### A wanted Young's modulus among crystals of space group P-6m2

Question: which of 11 crystals of space group P-6m2 reaches a Young's modulus of 47.58 GPa, within 4.00 GPa? I answer it one calculation at a time, with EAM in LAMMPS. Known volumes per atom of the candidates, from earlier calculations:

```json
[
  {"candidate": "CoNiPd2", "volume per atom (Å³)": 13.230},
  {"candidate": "Co5Cu3", "volume per atom (Å³)": 11.437},
  {"candidate": "FePd9", "volume per atom (Å³)": 14.534},
  {"candidate": "AgAu2Pt", "volume per atom (Å³)": 16.504},
  {"candidate": "FePt9", "volume per atom (Å³)": 14.682},
  {"candidate": "Co5Pd", "volume per atom (Å³)": 11.879},
  {"candidate": "FeNi9", "volume per atom (Å³)": 11.047},
  {"candidate": "TiCo2Ag", "volume per atom (Å³)": 14.378},
  {"candidate": "MgAl7", "volume per atom (Å³)": 17.463},
  {"candidate": "CoCu2Ag", "volume per atom (Å³)": 13.318},
  {"candidate": "Co2NiCu", "volume per atom (Å³)": 11.266}
]
```

Earlier results for crystals of space group P-6m2 show that those with a larger volume per atom mostly have a lower Young's modulus. I use this to choose candidates.

CoCu2Ag comes first. It gives 85.41 GPa. The result is above the target, so the next pick has a larger volume per atom. That is FePt9, with 14.682 Å³, and it gives 168.57 GPa. The result for FePt9 moved away from the target, against the rule of thumb. So the volume per atom is not all that counts. I continue. Since the result exceeds the target, MgAl7 follows, its volume per atom being larger at 17.463 Å³. The result is 46.44 GPa. That is the crystal sought. I needed three runs to find it.